At which biaxial strain in the (001) plane does the Fermi velocity of CoPd (Pmma) reach 2.567 ×10⁵ m/s, within 0.020 ×10⁵ m/s? This is answered by calculations with vdW-DF in SIESTA. Before these calculations, the crystal structures had been relaxed with PBEsol. We can perform runs at -3, -1.5, 0, +1.5 and +3 %, but at no other settings.

Starting at +3 %, the result is 2.491 ×10⁵ m/s.
At the outer end of the range, the first run fell short of the target. This leaves one direction open, and the protocol continues with 0 %. The value obtained there is 2.678 ×10⁵ m/s.
A linear estimate from the last two points puts the target near +1.8 %, so the run is made at +1.5 %, the closest setting available, and gives 2.577 ×10⁵ m/s.
The result lies close enough to the target of 2.567 ×10⁵ m/s, and the search stops after three runs.